# Search among crystals that contain oxygen for a given minimum direct gap

The aim is to find which of 12 crystals that contain oxygen has a minimum direct gap of 5.208 eV, within 0.070 eV. The minimum direct gap is calculated for one candidate at a time with HSE06@PBE in GPAW 26.7.0. The crystal structures were relaxed with PBEsol before these calculations.

The candidates and their known mean atomic mass are as follows.

| candidate | mean atomic mass (u) |
|---|---|
| YGa2InO6 (P-3m1) | 43.9 |
| ZnWPb2O6 (Fm-3m) | 76.0 |
| Sn2P2O7 (P2_1/c) | 37.4 |
| Na4TeO5 (P-1) | 30.0 |
| HfGe2SnO8 (Cmm2) | 47.5 |
| SnC2O6 (C2) | 26.5 |
| LiHf2GaO6 (Pmm2) | 53.0 |
| CO2 (P3_221) | 14.7 |
| Ge2SeSO6 (Pm) | 35.2 |
| LaBi3O8 (Cm) | 74.5 |
| NbAlO4 (P-4m2) | 30.6 |
| TaNbAg2O6 (Fm-3m) | 58.6 |

The candidates are crystals that contain oxygen. For such crystals that contain oxygen, earlier results link a higher mean atomic mass with a smaller minimum direct gap in most cases. The choice relies on this link. The search starts with TaNbAg2O6, which gives 3.567 eV. Below target. Next is Sn2P2O7, chosen for its lower mean atomic mass (37.4 u), with the result 4.340 eV. The result is too low, so the next candidate has a lower mean atomic mass: SnC2O6, at 26.5 u. It gives 5.199 eV. With this result the target of 5.208 eV is met, and the search stops after three runs.